Screening crystals that contain tellurium for a specified minimum direct gap

To find which of 9 crystals that contain tellurium reaches a minimum direct gap of 0.349 eV within 0.080 eV, the minimum direct gap is calculated for one candidate after another with PBEsol in GPAW 26.7.0. Candidates and their formation energy, from prior calculations:

| candidate | structure | formation energy (eV/atom) |
|---|---|---|
| Li2Ag2TeSe | P4mm | −0.57 |
| MgHg2Te3 | I-4m2 | −0.38 |
| Ba4TeSe3 | Pm-3m | −1.95 |
| Zn6TeSe3S2 | P3m1 | −0.64 |
| Pb2TeO5 | C2/c | −1.21 |
| YAgTe2 | P-42_1m | −0.91 |
| GeSnTeS | R3m | −0.27 |
| AlGaTeS2 | Pmm2 | −0.71 |
| K2Ag2TeSe | P4mm | −0.61 |

Among crystals that contain tellurium, a higher formation energy mostly goes with a smaller minimum direct gap, according to earlier results. The search uses this.

Run 1 is K2Ag2TeSe. Its minimum direct gap is 0.513 eV. This is too high, so the next candidate has a higher formation energy: Li2Ag2TeSe, with −0.57 eV/atom. It gives 0.271 eV. This crystal meets the criterion, so no further candidates are checked.